### A search through crystals that contain bismuth for a given minimum direct gap

Calculations with PBE in GPAW, one candidate at a time, are used to find which of 16 crystals that contain bismuth has a minimum direct gap of 1.75 eV, allowing 0.10 eV.

Each candidate's mean nearest-neighbour distance has been calculated before, and those values are collected below.

| candidate | structure | mean nearest-neighbour distance (Å) |
|---|---|---|
| Bi4PClO4 | C2/m | 2.399 |
| BaMg2Bi2 | P-3m1 | 3.104 |
| Sc2AlBiO6 | R3 | 2.023 |
| Sc3BiO6 | R3 | 2.108 |
| NaBiSe2 | R-3m | 2.999 |
| Ba3BiN | P6_3/mmc | 2.944 |
| LuAl2BiO6 | R3 | 1.990 |
| BiSbTe2S | C2/m | 2.883 |
| KLaTaBiO6 | P4mm | 2.184 |
| ScAlBi2 | R3m | 2.814 |
| NaBiTe2 | R-3m | 3.198 |
| NaNbBi2O6 | P4mm | 2.162 |
| BiSbAs2O10 | P-1 | 1.800 |
| B3BiO6 | C2 | 1.457 |
| CuBiSCl2 | Cmcm | 2.557 |
| Na2Bi2SO3 | Imm2 | 2.355 |

The choice is guided by a trend seen in earlier results for crystals that contain bismuth: those with a larger mean nearest-neighbour distance mostly have a smaller minimum direct gap.

The calculation begins with CuBiSCl2 and returns 0.63 eV.

That is too low, so the next candidate should have a smaller mean nearest-neighbour distance: Sc2AlBiO6, with 2.023 Å. It gives 2.60 eV.

Drawing a straight line through the two latest results suggests a mean nearest-neighbour distance of roughly 2.253 Å. The nearest remaining candidate is KLaTaBiO6, at 2.184 Å, which yields 1.74 eV.

With that, the target of 1.75 eV is met within the tolerance, and the search has found its crystal after three runs.